Here we search for the share of Ga replaced by In that gives Ga5As3P2 (Imm2) a density of 5.28 g/cm³, with a tolerance of 0.02 g/cm³, by running PBEsol calculations in VASP. Runs are available at 0, 40, 60, 80 and 100 % and at no other settings.

Our starting point is 0 %, which gives 4.89 g/cm³.

The value from the first run, made at the end of the range, is too low. The remaining settings all lie on one side, so 60 % comes next. It yields 5.17 g/cm³.

From a linear estimate through the last two runs we get about 84 %, so we run at the nearest available setting, 80 %. It gives 5.24 g/cm³.

Drawing a straight line through the last two results, we expect the target near 91 %. We run at 100 %, the closest setting we can use, and get 5.28 g/cm³.

That result is close enough to 5.28 g/cm³, and we can stop.